Which of the crystals of space group R-3m reaches a given mean nearest-neighbour distance

Which of 9 crystals of space group R-3m has a mean nearest-neighbour distance of 2.90 Å, within 0.03 Å? We calculate the mean nearest-neighbour distance with revPBE+D3(BJ) in Quantum ESPRESSO 7.5, one candidate after another. We start from the known mean atomic mass of the candidates, listed below.

| candidate | mean atomic mass (u) |
|---|---|
| Bi2Te3 | 160 |
| Bi2Se3 | 131 |
| InCuO2 | 53 |
| TlAuO2 | 108 |
| Sb | 122 |
| MgZnO2 | 30 |
| NaTlO2 | 65 |
| InAgO2 | 64 |
| AlAuO2 | 64 |

For crystals of space group R-3m, earlier results link a higher mean atomic mass to a mostly larger mean nearest-neighbour distance, and the search relies on this link. For the first candidate, MgZnO2, the calculation yields 2.11 Å. The result is too low. A higher mean atomic mass points to TlAuO2, with 108 u, and the calculation gives 2.39 Å. Since the result is too low, the next candidate has a higher mean atomic mass. We choose Bi2Se3 (131 u) and obtain 2.89 Å. The value lies within the tolerance, so this is the crystal in question and no further candidates need checking.